## Search over thickness of a film with (101) faces for a target mean nearest-neighbour distance in TiAu4 (I4/m)

This section describes a search for the thickness of a film with (101) faces that brings the mean nearest-neighbour distance of TiAu4 (I4/m) to 2.7525 Å, within a tolerance of 0.0030 Å. All runs used PBEsol in the unnamed plane-wave code. The setting can take only the values 6.7, 10.1, 13.5 and 16.9 Å, and no other values were available for the calculations.

The first run, at 10.1 Å, gives 2.7340 Å. Because the value is too low and one run gives no direction, we made a second run at 6.7 Å. This yields 2.7010 Å. The last step took the value further from the target. Going the other way, to 16.9 Å, gives 2.7541 Å. This value is close enough to the target of 2.7525 Å, and no further runs are needed.